For MgZnO2 (Cmmm), which biaxial strain in the (001) plane gives a mean nearest-neighbour distance of 1.945 Å within 0.001 Å? Calculations with PET-OMAD-S in UPET 0.3.1 decide. The admissible settings are -1.6, -0.8, 0, +0.8 and +1.6 %, and no others.

First run, at -1.6 %: 1.943 Å. The value is too low. Given that stretching a crystal usually moves its atoms apart, the appropriate next setting is 0 %. The run with 0 % gives 1.948 Å.

The linear estimate is about -0.96 %, and the nearest setting available is -0.8 %. It gives 1.945 Å. This is within the tolerance, and the search ends.